Goal: find the share of As replaced by Bi that brings the Young's modulus of YAs (rock salt) to 86.17 GPa within 2.00 GPa, using PBEsol calculations in VASP 6.6.1. Only the following settings can be run: 0, 25, 50, 75 and 100 %.

The first run, at 25 %, gives 119.30 GPa.

The result lies above the target. To see which way the value moves, I made a second run at 50 %. It comes out at 103.84 GPa.

From the last two runs, a linear estimate points to about 79 %, so I chose 75 % as the nearest available setting. It gives 95.23 GPa.

That step went the right way but not far enough, so I moved on to 100 %. It gives 85.83 GPa.

That meets the target within tolerance. I ended the search after four runs.

If I interpolate between the runs, 86.17 GPa itself would fall at about 99.1 %.